The density of TaCu3Te4 (P-43m) as a function of share of Te replaced by Se

The search concerns TaCu3Te4 (P-43m) and asks which share of Te replaced by Se brings its density to 7.462 g/cm³, within 0.040 g/cm³. The answer is obtained from PET-OMat-S+D3(BJ) calculations in UPET. Calculations are available only at 0, 25, 50, 75 and 100 %.

The search begins at 25 %, where the result is 7.265 g/cm³. The value is lower than the target. To establish which way to proceed, a second calculation is performed at 50 %, which yields 7.065 g/cm³. A straight line through the last two runs reaches the target at about 0 %. The nearest available setting lies at 0 %, where the result is 7.455 g/cm³. With this result inside the tolerance, the search is complete after three runs.